# Selecting among crystals of space group I4/mmm that contain gallium by transverse speed of sound

The search covers 11 crystals of space group I4/mmm that contain gallium for a transverse speed of sound of 2.885 km/s ± 0.100 km/s. Each candidate is calculated separately with PET-OMAD-S in UPET.

Each candidate's mean atomic mass is known in advance:

| candidate | mean atomic mass (u) |
|---|---|
| Ga3InN4 | 47.50 |
| V2Ga | 57.20 |
| Y2Sc2GaN5 | 40.75 |
| Sc3GaN4 | 32.58 |
| YGaIn2N4 | 55.54 |
| TaGa3 | 97.53 |
| YSc2GaN4 | 38.07 |
| NbGa3 | 75.52 |
| Sc2GaN3 | 33.61 |
| TiGa3 | 64.26 |
| Sc2GaC2 | 36.73 |

In earlier results for crystals of space group I4/mmm that contain gallium, the mean atomic mass and the transverse speed of sound mostly move in opposite directions. A candidate with a higher mean atomic mass is therefore expected to have a lower transverse speed of sound.

Starting with Sc2GaN3, the calculated transverse speed of sound is 5.325 km/s.

The result is above target. Next is NbGa3, with a higher mean atomic mass of 75.52 u, giving 2.917 km/s.

The target is met within the tolerance, and this crystal ends the search.